At which biaxial strain in the (001) plane does the volume per atom of ZrHfN2 (P4/mmm) equal 12.584 Å³, within 0.030 Å³? The question is answered by PBE calculations in SIESTA 5.4.2. The admissible settings for a run are limited to 0, +1, +2 and +3 %.

The search begins at 0 %, where the result is 11.995 Å³. At this stage the result was too low. It is known that stretching a crystal usually gives it more volume. Accordingly, the search moved to +2 %, where the calculated value was 12.389 Å³. Drawing a straight line through the two latest results gives about +3.0 % for the target. The run is made at +3 %, the nearest available setting, and yields 12.584 Å³. This satisfies the tolerance. In total the search comprised three runs.